Our task is to locate the pressure that brings the lattice parameter a of PtWS4 (P2/m) to 5.2764 Å, within 0.0070 Å, by means of rVV10 calculations in the unnamed plane-wave code. Runs may be carried out at 0, 0.5, 1 and 1.5 GPa, and at no other settings.

Starting at 0 GPa, we obtain 5.4139 Å. We know from physics that pressure usually shortens the lattice parameters. With the present value too high, the appropriate next setting is 1 GPa, and the calculation there gives 5.3206 Å. A linear estimate from the last two results places the target near 1.47 GPa. We therefore run at 1.5 GPa, the nearest setting available, and obtain 5.2801 Å. This value is close enough to 5.2764 Å, and the search is complete after three runs.